Among 14 crystals of two elements, a crystal is sought whose minimum direct gap is 4.08 eV, within 0.40 eV. Each candidate is calculated in turn with GLLB-SC, using GPAW 26.7.0. Before these calculations, the structures were relaxed with PBE, which is not the method used here. The mean atomic mass is already known for each candidate and is listed below.

| candidate | mean atomic mass (u) |
|---|---|
| Si3Ge13 (Cm) | 64.3 |
| SiO2 (rutile) | 20.0 |
| ZnSb (Pbca) | 93.6 |
| B6As (R-3m) | 20.0 |
| SiO2 (I-42d) | 20.0 |
| BeS (wurtzite) | 20.5 |
| ScF3 (R-3c) | 25.5 |
| SiGe (R-3m) | 50.4 |
| SiC (R-3m) | 20.0 |
| ZnSe2 (Pa-3) | 74.4 |
| SnO2 (P3_221) | 50.2 |
| CdF2 (rutile) | 50.1 |
| CdTe (zinc blende) | 120.0 |
| RuSi (P2_13) | 64.6 |

Within crystals of two elements, earlier data show that crystals with a higher mean atomic mass mostly have a smaller minimum direct gap. This is used to direct the search. The search begins with BeS. Its minimum direct gap is calculated as 7.09 eV. Since the result is too high, CdF2 is chosen next for its higher mean atomic mass of 50.1 u. The result is 5.87 eV. A linear estimate places the target at a mean atomic mass of about 93.5 u. Among the remaining candidates, ZnSb is nearest with 93.6 u, and its result is 0.42 eV. From a straight line through the last two points, a mean atomic mass of about 64.4 u is expected to meet the target. Si3Ge13 comes closest at 64.3 u and gives 0.33 eV. The result for Si3Ge13 does not follow the rule of thumb and lies further from the target. Factors other than the mean atomic mass must matter, so the search is continued. Since the result is too low, SnO2 is chosen next for its lower mean atomic mass of 50.2 u. The result is 4.28 eV. The crystal therefore meets the requirement, and the search stops after five runs.